Among 14 films that contain nitrogen, we look for one whose ionisation energy is 5.18 eV, to within 0.10 eV. Each candidate is calculated separately with r2SCAN+D3(BJ)-ATM, using the unnamed plane-wave code.

The following table gives the band gap for each candidate, as obtained in earlier calculations.

| candidate | crystal structure | film | band gap (eV) |
|---|---|---|---|
| MgGeN2(100) | Pna2_1 | 5.5 Å | 1.9 |
| HC2N3(110) | Cmc2_1 | 11.6 Å | 3.4 |
| AlGa4InN6(010) | Cm | 9.8 Å | 2.1 |
| ScN(001) | rock salt | 11.3 Å | 0.4 |
| InN(10-10) | wurtzite | 9.2 Å | 0.5 |
| ScAlN2(110) | P4/mmm | 6.4 Å | 1.7 |
| Hf2CN4(10-11) | P-3m1 | 11.3 Å | 3.1 |
| CsCSN(100) | Pnma | 12.3 Å | 4.9 |
| YSc2N3(001) | Cmcm | 4.7 Å | 1.0 |
| YScInN3(010) | Imm2 | 9.5 Å | 1.6 |
| Sc4InN5(110) | I4/mmm | 6.8 Å | 1.4 |
| Ca2NCl(11-20) | R-3m | 5.4 Å | 0.9 |
| ZnAlNO(100) | Pca2_1 | 5.5 Å | 2.6 |
| Sc3InN4(110) | P4/mmm | 6.8 Å | 1.6 |

The choice is guided by what earlier results show for films that contain nitrogen. Within this group, a larger band gap mostly comes with a higher ionisation energy. The first candidate is YScInN3(010), and its ionisation energy comes out as 3.93 eV. This is too low, so we turn to a crystal with a larger band gap: ZnAlNO(100), whose band gap is 2.6 eV. It gives 5.63 eV. A linear estimate gives a band gap of about 2.3 eV. Among the remaining candidates, AlGa4InN6(010) comes closest at 2.1 eV. It gives 6.23 eV. Against our rule of thumb, AlGa4InN6(010) takes us away from the target. Other factors besides the band gap must matter, and we proceed with the search. We are above the target, and a crystal with a smaller band gap comes next: ScAlN2(110), at 1.7 eV. Its result is 3.67 eV. The last two results give a linear estimate. The target should lie at a band gap of about 1.9 eV. Among those left, MgGeN2(100) is closest at 1.9 eV. It yields 5.08 eV. So MgGeN2(100) is the crystal we were looking for, with a value of 5.08 eV. It took five runs to find it.